For Zr2HfSnS8 (I-4), which pressure brings the mean nearest-neighbour distance to 2.4841 Å, within 0.0010 Å? We calculate it with PET-MAD-S 1.6, using UPET. The available runs are at 0, 1, 2 and 4 GPa only.

The first calculation is at 2 GPa, and it gives 2.4740 Å. We are too low at the moment. We know that pressure usually brings the atoms closer together. That points to 1 GPa, which gives 2.4792 Å. Fit a straight line to the last two results and the target lands at roughly 0.1 GPa. At 0 GPa, the nearest setting, we get 2.4844 Å. This is close enough to 2.4841 Å, within the tolerance. The search ends after three runs.